We want to find the pressure at which ZnCu (CsCl type) has a lattice parameter a of 2.86 Å, give or take 0.01 Å. To find it, we run PBEsol calculations in the unnamed plane-wave code. The available settings are limited to 0, 4, 8 and 12 GPa.

Our first try is at 0 GPa, which gives 2.91 Å. Our current value is too high, and pressure usually shortens the lattice parameters. The search therefore moves to 4 GPa, which gives 2.88 Å. The last two runs, joined by a straight line, put the target at roughly 6.7 GPa. At 8 GPa, the closest setting to that, the result is 2.86 Å. This lies within the tolerance around the target of 2.86 Å, and the search stops after three runs.